Finding a crystal with a chosen refractive index among crystals of space group Pnnm

The task is to find, among 12 crystals of space group Pnnm, a crystal with a refractive index of 2.7 give or take 0.1. We work through the candidates one by one, using PBEsol in the unnamed plane-wave code.

Here are the values of band gap for the candidates, known from earlier calculations.

| candidate | band gap (eV) |
|---|---|
| AlS | 1.75 |
| Mg2C3 | 1.58 |
| CN | 3.77 |
| CaF2 | 6.84 |
| CaBr2 | 4.51 |
| SrCl2 | 5.26 |
| CaCl2 | 5.36 |
| AlSe | 1.48 |
| SiN | 1.52 |
| GaSe | 1.13 |
| GaS | 1.86 |
| CaI2 | 3.34 |

Earlier results for crystals of space group Pnnm show that those with a larger band gap mostly have a lower refractive index. We use this to guide the choice among the candidates.

Starting with CN, we find a refractive index of 2.3. The result is below the target. We therefore move to a smaller band gap and try GaS (1.86 eV), which gives 2.7. So this crystal is the one we were searching for, and we can stop here.